This part concerns LaZnNi2 (P6_3/mmc). Using MACE-MPA-0 calculations in MACE, I search for the biaxial strain in the (0001) plane at which its volume per atom is 16.795 Å³, give or take 0.040 Å³. For this question I am limited to the settings -2.4, -1.2, 0, +1.2 and +2.4 %, and I cannot place runs between them.

At 0 % I get 16.573 Å³. The value so far was too low. Since stretching a crystal usually gives it more volume, I moved to +2.4 %, on the side this points to, and obtained 17.030 Å³. Drawing a straight line through the last two results, I estimate the target at roughly +1.2 %. I ran the closest available setting, +1.2 %, and got 16.803 Å³. This meets the target within the tolerance, so I concluded the search after three runs.